## Determination of the strain along [010] under uniaxial stress at which ZrTi2GeO8 (P2) attains a specified minimum direct gap

For ZrTi2GeO8 (P2), runs with PBEsol in VASP 6.6.1 were used to locate the strain along [010] under uniaxial stress that gives a minimum direct gap of 2.66 eV ± 0.01 eV. Prior to these calculations, all structures had been relaxed using PBE. The search is restricted to the computed settings, namely -1.5, 0, +1.5 and +3 %.

The search begins at 0 %, where the result is 2.62 eV.

The result lies below the target. To establish the direction, a second calculation is performed at +3 %, which yields 2.53 eV.

A straight line through the last two runs reaches the target at about -1.3 %. The nearest available setting is -1.5 %, which gives 2.66 eV.

This value lies within the tolerance of the target, and the search stops after three runs.

A complete list of the runs described above follows, arranged in the order of execution.

| strain (%) | minimum direct gap (eV) |
|---|---|
| 0 | 2.62 |
| 3 | 2.53 |
| -1.5 | 2.66 |